Calculations with r2SCAN in GPAW 26.7.0 are used to identify which of 12 crystals of space group P3m1 has a minimum direct gap of 1.70 eV, within 0.06 eV. The candidates are treated one at a time. The volume per atom of each candidate is known from earlier calculations and is listed below.

```
candidate  volume per atom (Å³)
Al2GaSb2P                  26.0
BeCdSeS                    21.0
ZrHfSnO6                   10.9
CaZn2O3                    13.5
YScAlN3                    11.4
Zn5CdS6                    20.3
LiAlTe2                    26.7
HgPbTeSe                   37.1
MgCdHgTe3                  34.8
Al2InBP4                   19.6
ScCuTe2                    26.0
NaLi5Sb2                   21.4
```

Earlier results for crystals of space group P3m1 show that those with a larger volume per atom mostly have a smaller minimum direct gap. This guides the choice of candidates.

Starting with HgPbTeSe, the calculation gives a minimum direct gap of 0.53 eV.

This is too low, so a crystal with a smaller volume per atom is taken next: LiAlTe2, whose volume per atom is 26.7 Å³. It gives 1.54 eV.

The result lies below the target. Moving to a smaller volume per atom, the next candidate is Al2GaSb2P, at 26.0 Å³, and it gives 0.57 eV.

Contrary to expectation from the rule of thumb, the result for Al2GaSb2P moved away from the target. The volume per atom is thus only a partial guide, and the search goes on. As the value falls short of the target, the next candidate is chosen with a smaller volume per atom. This is CaZn2O3 (13.5 Å³), which yields 1.66 eV.

The result matches the target of 1.70 eV, so this is the crystal that was looked for.